### Selecting one of the films with (010) faces by its work function

The aim was to find, among 11 films with (010) faces, a crystal whose work function is 4.40 eV to within 0.06 eV. Each candidate was calculated separately using LDA in GPAW. The table below gives the mean nearest-neighbour distance of the candidates, taken from earlier calculations.

```
candidate      crystal structure    film  mean nearest-neighbour distance (Å)
WMo2(010)                   Cmmm  13.2 Å                               2.6430
TiTaGe2(010)                Amm2   4.5 Å                               2.5679
TiVSi4(010)                 Amm2   5.1 Å                               2.4487
TaNbW2O8(010)               Cmmm  10.4 Å                               1.9453
Nb2S5(010)                  Pmmn  15.1 Å                               2.2503
TaSiGe(010)                 Fdd2   8.7 Å                               2.5708
TiTaAl4(010)                Amm2   3.9 Å                               2.7039
NiPdSi2(010)              Pmn2_1  10.7 Å                               2.3112
Na3Pb2(010)                 Cmmm   5.3 Å                               3.1685
W3Si4Ge2(010)               C2/m   4.6 Å                               2.5240
WMoC2S2(010)                  Cm   3.7 Å                               1.8725
```

The choice of the next candidate is guided by earlier results for films with (010) faces, in which a larger mean nearest-neighbour distance mostly coincided with a smaller work function. For the first candidate, Nb2S5(010), the work function comes out as 5.58 eV. The value is too high. Moving to a larger mean nearest-neighbour distance, the next candidate was TiTaAl4(010), with 2.7039 Å, and it gave 4.39 eV. The result agrees with 4.40 eV, which identifies this crystal as the one sought.